For ZrTiO4 (R-3m), which pressure gives a lattice parameter c of 17.11 Å, within 0.01 Å? Each run is a rigid-ion Morse calculation in LAMMPS. Only the following settings are available: 0, 1.5, 3 and 6 GPa.

Start at 0 GPa. Result: 17.14 Å. Because pressure usually shortens the lattice parameters and the current value is too high, the next setting to try is 1.5 GPa. This yields 17.11 Å. The tolerance is met. The search stops here.